The task was to identify, among 10 crystals of space group Pmm2 that contain arsenic, a crystal with a shear modulus of 29.2 GPa ± 0.9 GPa. I calculated candidates one by one using PBEsol in VASP 6.6.1.

The table below gives the mean nearest-neighbour distance of each candidate, taken from earlier calculations.

```
candidate      mean nearest-neighbour distance (Å)
AlIn5As5P                                   2.5564
Al2GaBAs4                                   2.3396
BAsC2                                       1.7505
Al3GaSb2As2                                 2.5271
In4As3P                                     2.5951
Ga2In2Sb3As                                 2.6226
AlIn3As4                                    2.5473
AlGaIn2As3P                                 2.4708
Al2In4As3P3                                 2.4974
AlGaIn2Bi2As2                               2.6115
```

Among crystals of space group Pmm2 that contain arsenic, earlier results indicate that a larger mean nearest-neighbour distance usually comes with a lower shear modulus. This tells me which candidate to try. I started with AlGaIn2As3P and obtained 34.3 GPa. Since the value exceeds the target, I took Al2In4As3P3, whose mean nearest-neighbour distance is larger at 2.4974 Å. The result was 32.9 GPa. To bring the value down, I picked Al3GaSb2As2, with a larger mean nearest-neighbour distance (2.5271 Å), and got 33.8 GPa. The result for Al3GaSb2As2 moved away from the target, against the rule of thumb, so mean nearest-neighbour distance alone does not settle the matter. I continued the search. To bring the value down, I picked AlIn3As4, with a larger mean nearest-neighbour distance (2.5473 Å), and got 29.3 GPa. With this result inside the tolerance, I have found the crystal, after four runs.